## The lattice parameter c of SiO2 (rutile) as a function of pressure

At which pressure does the lattice parameter c of SiO2 (rutile) reach 2.743 Å, within 0.001 Å? Calculations with rigid-ion Morse in LAMMPS are used to answer this. Calculations are available at 0, 2.5, 5 and 7.5 GPa and at no other settings.

The first run, at 5 GPa, gives 2.737 Å. With the current result too low, the next step follows from the fact that pressure usually shortens the lattice parameters. That step is 0 GPa, and its value is 2.743 Å. Since this falls within the tolerance, the search is complete.